The aim is to identify, among 12 crystals that contain hafnium, a crystal whose density of states near the Fermi level is 0.34 states/eV per atom within 0.01 states/eV per atom. Calculations with r2SCAN in VASP are performed on one candidate at a time. The atomic positions and cell shapes were taken from earlier relaxations carried out with rev-vdW-DF2.

The table below gives the mean atomic mass, known in advance, for every candidate.

```
candidate    structure  mean atomic mass (u)
HfPdTe4           P2/m                132.55
Hf2Si3C5           R3m                 50.13
HfPdSe4           P2/m                100.13
HfVTe4            P2/m                123.31
Hf2Si3Sn2C3        R3m                 71.47
HfWTe4            P2/m                145.46
HfSnTe4           P3m1                134.60
HfTaTe4           P2/m                144.97
HfWSeS3           P3m1                 89.58
HfNbTe4           P2/m                130.30
Hf2Si3GeC4         R3m                 56.19
HfSi4Ge2C3         R3m                 47.21
```

Earlier results for crystals that contain hafnium show that those with a higher mean atomic mass mostly have a higher density of states near the Fermi level, and this tendency guides the choice of candidates.

The initial candidate, HfWTe4, gives a value of 0.56 states/eV per atom.

This result is too high, so a crystal with a lower mean atomic mass is taken next: HfWSeS3, whose mean atomic mass is 89.58 u. It gives 0.24 states/eV per atom.

The last two results, taken along a straight line, suggest a mean atomic mass near 107.04 u. Among those not yet calculated, HfPdSe4 comes closest at 100.13 u. Its result is 0.18 states/eV per atom.

For HfPdSe4, the result moved away from the target in spite of the rule of thumb. Evidently the mean atomic mass is not all that matters, and further candidates are considered. As the result is too low, HfTaTe4 is chosen next, its mean atomic mass of 144.97 u being higher. It produces 0.48 states/eV per atom.

Joining the last two results by a straight line indicates a mean atomic mass of roughly 124.04 u for the target. The nearest remaining candidate is HfVTe4 (123.31 u), which gives 0.34 states/eV per atom.

This crystal thus satisfies the condition of the search, which ends here.